**Tuning the density of ScGe2SbTe5 (P3m1) by biaxial strain in the (0001) plane**

I look for the biaxial strain in the (0001) plane that gives ScGe2SbTe5 (P3m1) a density of 5.519 g/cm³, within 0.010 g/cm³. Method: rVV10, run in the unnamed code. I have no settings other than 0, +1.2, +2.4 and +3.6 % to work with.

Starting point 0 %. Result: 5.743 g/cm³. Current result: too high. Because stretching a crystal usually lowers its density, the next setting is +1.2 %. It gives 5.663 g/cm³.

Drawing a straight line through the last two results, I expect the target at about +3.4 %. At +3.6 %, the nearest setting, the result is 5.516 g/cm³. This is close enough to 5.519 g/cm³. The search ends after three runs.